Biaxial strain in the (0001) plane needed for a given in-plane stress in ZrHfSnS6 (P3m1)

This entry records a search for the biaxial strain in the (0001) plane at which ZrHfSnS6 (P3m1) attains an in-plane stress of 1.729 GPa to within 0.300 GPa, using PBE+D3(BJ) in VASP 6.6.1. For this question the available runs cover -2, -1, +1 and +2 % only.

Starting at -2 %, the calculation gives -3.556 GPa. So far the result is too low. It is known that more stretching needs more tensile stress, so -1 % is the natural next step, and it gives -1.726 GPa. A straight line through the last two runs reaches the target at about +0.9 %. The nearest available setting is +1 %, which gives 1.521 GPa. The result lies within the allowed deviation from the target, so the search ends after three runs.